The question is at which share of Hf replaced by Ti the lattice parameter a of HfO2 (P4_2/nmc) reaches 3.5880 Å, within 0.0070 Å. We answer it with MACE-MPA-0 calculations in MACE 0.3.16. Only 0, 25, 50 and 75 % are possible settings for a run here.

At 75 % the result is 3.4541 Å. The first run used a setting at the end of the range. Its result was too low. Only settings on one side remain. The next run uses 50 %. It gives 3.5197 Å. From the last two runs, a straight line gives about 24 %. Closest available is 25 %, which gives 3.5620 Å. The linear estimate from the last two runs is about 10 %. The nearest setting we can use is 0 %: 3.5907 Å. That is inside the tolerance. No further runs are needed.